Finding the share of Sr replaced by Ba that gives Sr2ZnS3 (Pnma) the right volume per atom

At what share of Sr replaced by Ba does Sr2ZnS3 (Pnma) arrive at a volume per atom of 24.59 Å³, give or take 0.09 Å³? The search below answers this with PBE calculations in CP2K. Runs are available at 0, 12.5, 62.5, 87.5 and 100 % and at no other settings.

The search begins at 100 %, where the result is 27.85 Å³.

The search began at the edge of the range, where the result turned out too high. That narrowed the options to settings on one side only, and the following run, with 87.5 %, gives 27.41 Å³.

Fitting a straight line to the last two points puts the target near 7 %. At 12.5 %, the nearest setting available, the result is 24.79 Å³.

The last step went the right way but not far enough, so the next run goes further, to 0 %. It gives 24.34 Å³.

The search closes without a match. The target of 24.59 Å³ lies between the results for 0 % and 12.5 %, two adjacent settings, but both miss by more than the tolerance allows. Of the pair, 12.5 % comes nearest with 24.79 Å³. Interpolating linearly between them puts the target at about 7 %.

Gathered in one place, the runs look like this, listed from first to last.

| share replaced (%) | volume per atom (Å³) |
|---|---|
| 100 | 27.85 |
| 87.5 | 27.41 |
| 12.5 | 24.79 |
| 0 | 24.34 |